This study searches 12 crystals of three elements for a maximum lasting d-shell moment of 2.807 μB within 0.100 μB. Each candidate is evaluated in turn with PBEsol+DMFT as implemented in w2dynamics. The geometries used here were obtained from earlier relaxations with r2SCAN. DMFT describes the paramagnet at 600 K. Earlier calculations provide the maximum instantaneous d-shell moment for every candidate, as summarised in the following table.

```
candidate,structure,max. instantaneous moment of a d shell (μB)
AlGaRh2,P-3m1,1.16
Ta2NiO6,Cmmm,1.90
NaMoF6,Fm-3m,1.48
Ru4SiGe,P4/mmm,1.53
Ba2PdF6,I4/mmm,1.86
Fe2CoPt5,I4/mmm,2.98
VAu3O4,I-42m,1.52
ZrNiGe,P6_3mc,1.02
Mn4C3O,R-3m,3.23
V2SnC,P6_3/mmc,1.82
TiVO4,I4_1md,1.57
Ni2BC,Amm2,1.05
```

Previous results for crystals of three elements reveal a positive correlation: those with a larger maximum instantaneous d-shell moment mostly exhibit a larger maximum lasting d-shell moment. This informs the order of evaluation.

The first candidate, VAu3O4, gives a maximum lasting d-shell moment of 0.025 μB. Since the result lies below the target, the next candidate should have a larger maximum instantaneous d-shell moment. The choice is Fe2CoPt5 (2.98 μB), giving 2.824 μB. With 2.824 μB, Fe2CoPt5 satisfies the target of 2.807 μB after two runs.